The task is to find the biaxial strain in the (001) plane at which Li3Ag2F5 (Immm) has a mean nearest-neighbour distance of 2.0277 Å. A result within 0.0010 Å counts. We use PBEsol in the unnamed plane-wave code. Runs are possible at -1.6, -0.8, 0, +0.8 and +1.6 %, and at no other setting.

We begin with a run at 0 %. It returns 2.0416 Å. So far the value is too high. Since stretching a crystal usually moves its atoms apart, the search moves to -0.8 %. That run gives 2.0347 Å. Fit a straight line to the last two points. The target falls at roughly -1.61 %. So we run at -1.6 %, the nearest setting. We get 2.0280 Å. That is within the tolerance, so the search ends.